The question is which of 11 crystals that contain oxygen has a minimum direct gap of 3.494 eV, within 0.200 eV. The minimum direct gap is calculated with HSE06@PBE in GPAW, one candidate at a time. The atomic positions and cell shapes had been optimized beforehand with PBE.

The candidates are listed below together with their known mean atomic masses.

```json
[
  {"candidate": "NaLaZr2O6", "structure": "Pmm2", "mean atomic mass (u)": 44.0},
  {"candidate": "MgZnCd2O4", "structure": "Pm", "mean atomic mass (u)": 47.3},
  {"candidate": "KLiSO4", "structure": "P6_3", "mean atomic mass (u)": 20.3},
  {"candidate": "Ca2InAgO4", "structure": "P4/mmm", "mean atomic mass (u)": 45.9},
  {"candidate": "PbZrO3", "structure": "Pnma", "mean atomic mass (u)": 69.3},
  {"candidate": "AlSbO4", "structure": "P3_121", "mean atomic mass (u)": 35.5},
  {"candidate": "Ba2NbAlO6", "structure": "Fm-3m", "mean atomic mass (u)": 49.1},
  {"candidate": "Al2O3", "structure": "R-3c", "mean atomic mass (u)": 20.4},
  {"candidate": "AlTlSiO4", "structure": "P6_3", "mean atomic mass (u)": 46.2},
  {"candidate": "SrSnO3", "structure": "cubic perovskite", "mean atomic mass (u)": 50.9},
  {"candidate": "BaCdSn2O6", "structure": "R3", "mean atomic mass (u)": 58.3}
]
```

Earlier results for crystals that contain oxygen show that those with a higher mean atomic mass mostly have a smaller minimum direct gap, and this trend guided the choice. The search begins with AlSbO4, which gives 4.506 eV. The result lies above the target, and the search moves to a higher mean atomic mass. For NaLaZr2O6 (44.0 u) the calculation yields 5.772 eV. The result for NaLaZr2O6 moved away from the target, contrary to the rule of thumb, which shows that the mean atomic mass is not the only factor. Since the value exceeds the target, the next candidate is BaCdSn2O6, whose mean atomic mass is higher at 58.3 u. Its result is 2.816 eV. Drawing a straight line through the last two points suggests a mean atomic mass of roughly 55.0 u, and SrSnO3, at 50.9 u, is the closest candidate left. Its value is 3.441 eV. Its result meets the target of 3.494 eV within the tolerance, which identifies it as the crystal sought.